Locating the strain along [11-20] under uniaxial stress at which NbW2Mo3C6 (P3m1) attains a target volume per atom

Using MACE at the MACE-MPA-0 level, we search for the strain along [11-20] under uniaxial stress at which NbW2Mo3C6 (P3m1) attains a volume per atom of 10.60 Å³, to within 0.01 Å³. Runs are available exclusively at 0, +1.5, +3 and +4.5 %, and no intermediate settings were examined.

The first calculation, at 0 %, gives 10.50 Å³.
The result to date is too low. It is established that stretching a crystal usually gives it more volume, so the search continues with +1.5 %, for which a value of 10.57 Å³ is obtained.
Moving further in the same direction, to +4.5 %, is required, as the last step did not go far enough. The result is 10.70 Å³.
With the target bracketed by +1.5 % and +4.5 %, the next calculation is performed at +3 %, giving 10.64 Å³.
Although the results for the adjacent settings +1.5 % and +3 % enclose the target of 10.60 Å³, neither is sufficiently close. The search therefore ends without a match, the best result being 10.57 Å³ for +1.5 %. Interpolating linearly gives an estimate of roughly +2.1 %.